### Screening of crystals of space group P6_3/mmc that contain silicon by mean nearest-neighbour distance

Among 13 crystals of space group P6_3/mmc that contain silicon, a crystal with a mean nearest-neighbour distance of 2.305 Å, to within 0.030 Å, was sought. Candidates were calculated one after another with MACE-MPA-0, using MACE. The mean atomic mass of each candidate was already known and is listed in the following table.

```
candidate  mean atomic mass (u)
Ni2Si                     48.49
InSiPb                   116.70
HfMnSi                    87.17
Cr2AlSi                   39.76
Zr2InSi                   81.34
Si                        28.09
FeSi                      41.97
Ti3SiC2                   32.62
YAlCo3Si                  53.46
LiSiPb                    80.74
MnSi                      41.51
Li2SiPb                   62.29
Ca2Si                     36.08
```

In earlier results for crystals of space group P6_3/mmc that contain silicon, crystals whose mean atomic mass was higher mostly also had a larger mean nearest-neighbour distance. Candidates were chosen with this in mind.

Starting with Zr2InSi, the calculation gave 2.743 Å.

The value lay above the target, so the search moved to a lower mean atomic mass. For FeSi, with 41.97 u, the calculation gave 2.236 Å.

By a linear estimate from the two latest results, the target corresponds to a mean atomic mass of about 47.33 u. The closest remaining candidate, Ni2Si at 48.49 u, yielded 2.334 Å.

With this result the search was complete, as the crystal met the target.